The electron affinity of MoTe2 (P6_3/mmc) is to be brought to 3.952 eV, within 0.010 eV, by adjusting the number of layers. All runs use SCAN in VASP. The crystal structures had been relaxed beforehand with rev-vdW-DF2. Results can be obtained at 1, 2, 3 and 4 layers. Intermediate or additional settings are not available.

Starting at 1 layer, the value obtained is 3.767 eV.
An extreme setting was used for the first run, and the resulting value fell short of the target. The remaining settings all lie on one side of it. Of these, 3 layers came next and gave 3.957 eV.
This meets the target within the tolerance. The search concludes after two runs.